## Films with (11-20) faces with a chosen ionisation energy

Search among 12 films with (11-20) faces for an ionisation energy of 5.7 eV, within 0.1 eV. Each ionisation energy is calculated separately, with PW91 in GPAW. A relaxation with r2SCAN preceded these calculations.

The table lists the band gap of each candidate. The values come from earlier calculations.

\begin{tabular}{lrrr}
\hline
candidate & crystal structure & film & band gap (eV) \\
\hline
MgO(11-20) & wurtzite & 16.5 Å & 3.3 \\
ZnSiN2(11-20) & P3m1 & 4.6 Å & 1.2 \\
Zn2BeSeS2(11-20) & P3m1 & 3.7 Å & 3.2 \\
KCrS2(11-20) & R-3m & 7.2 Å & 0.2 \\
GeSn2Te2Se(11-20) & P3m1 & 8.5 Å & 0.8 \\
Mg2SeS(11-20) & – & 8 Å, S at the surface & 3.0 \\
B3SbAs2(11-20) & P3m1 & 3.5 Å & 1.1 \\
Mg2TeSe(11-20) & – & 8 Å, Te at the surface & 2.7 \\
AlInSbP(11-20) & R3m & 4.3 Å & 1.7 \\
HfSiC2(11-20) & P3m1 & 5.0 Å & 0.5 \\
InSb(11-20) & wurtzite & 9.4 Å & 1.1 \\
MgSe(11-20) & – & 8 Å, Se at the surface & 2.9 \\
\hline
\end{tabular}

In films with (11-20) faces, the ionisation energy is mostly higher where the band gap is larger. Earlier results show this, and we use it to choose.

GeSn2Te2Se(11-20) is calculated first. It gives 4.8 eV.

The value falls short. The choice moves to a larger band gap: ZnSiN2(11-20), at 1.2 eV. It gives 5.6 eV.

This is the crystal that was sought.